Which of the 8 crystals that contain magnesium has a band gap of 2.253 eV, to within 0.070 eV? The band gap is calculated for one candidate at a time with HSE06@PBE in GPAW 26.7.0. The geometries used here were obtained from an earlier relaxation with PBE. Below, the candidates are listed together with their mean atomic mass, which is known beforehand.

| candidate | structure | mean atomic mass (u) |
|---|---|---|
| Y2Mg3As4 | P-43m | 61.2 |
| Mg2SnO4 | spinel | 33.0 |
| MgIn2Cd2SiO8 | Cm | 45.3 |
| Li2MgNb2O7 | I4/mmm | 28.0 |
| Mg2ZnCdO4 | P4mm | 36.3 |
| MgTlH3 | cubic perovskite | 46.3 |
| CaMgH4 | P2_1/m | 11.4 |
| MgCl2 | rutile | 31.7 |

The choice of candidate is guided by earlier results for crystals that contain magnesium: in these, the mean atomic mass and band gap mostly move in opposite directions, so a higher mean atomic mass points to a smaller band gap.

The first candidate is Li2MgNb2O7, with a calculated band gap of 3.444 eV.

As the value exceeds the target, a crystal with a higher mean atomic mass is chosen next. This is MgIn2Cd2SiO8, at 45.3 u, and the result is 2.457 eV.

A straight line through the last two results puts the target at a mean atomic mass of about 48.9 u. Of the remaining candidates, MgTlH3 comes closest (46.3 u), and it gives 1.407 eV.

The search ends here without a match. On the basis of the results so far and the rule guiding the search, the wanted crystal should have a mean atomic mass between 45.3 u and 46.3 u, but none of the candidates not yet calculated falls in that range. The closest result was that of MgIn2Cd2SiO8, at 2.457 eV.